This search looked for the biaxial strain in the (001) plane at which CaF2 (fluorite) had a band gap of 7.04 eV, within 0.02 eV. All runs used PBE in VASP 6.6.1. The crystal structures had been relaxed beforehand with PBEsol. Runs could be carried out only at -2.4, -1.2, 0, +1.2 and +2.4 %.

The search began with a run at 0 % and a result of 7.42 eV. This came out too high, but one run alone did not show the direction, so a second run followed at +2.4 %, giving 7.04 eV. This was within the tolerance, and the search ended there.